This page tracks a search through 13 crystals of two elements for a maximum zone-centre phonon frequency without LO shift of 127 cm⁻¹ within 20 cm⁻¹, with each candidate calculated separately in GPAW 26.7.0 at the SCAN level.

Each candidate's mean atomic mass is known in advance, as shown in the following table.

```
candidate	mean atomic mass (u)
InSb (zinc blende)	118.3
Al3Cu (Cu3Au type)	36.1
TaRu (CsCl type)	141.0
Al2Ru (I4/mmm)	51.7
AlSb (zinc blende)	74.4
SiGe (zinc blende)	50.4
CdO (zinc blende)	64.2
SiGe (Pmma)	50.4
ZrRu (CsCl type)	96.1
NbC (rock salt)	52.5
InAs (zinc blende)	94.9
CsCl (rock salt)	84.2
BP (zinc blende)	20.9
```

The choice is guided by a pattern seen in earlier results for crystals of two elements: a higher mean atomic mass mostly comes with a lower maximum zone-centre phonon frequency without LO shift.

A first calculation for NbC gives a maximum zone-centre phonon frequency without LO shift of 507 cm⁻¹.

The target lies below this value. The next crystal should have a higher mean atomic mass, and InSb, at 118.3 u, is chosen. Its result is 174 cm⁻¹.

From a straight line through the previous two points, the target should correspond to a mean atomic mass near 127.6 u. TaRu, with 141.0 u, is the closest candidate left and comes out at 130 cm⁻¹.

This crystal meets the tolerance, and the search closes after three runs.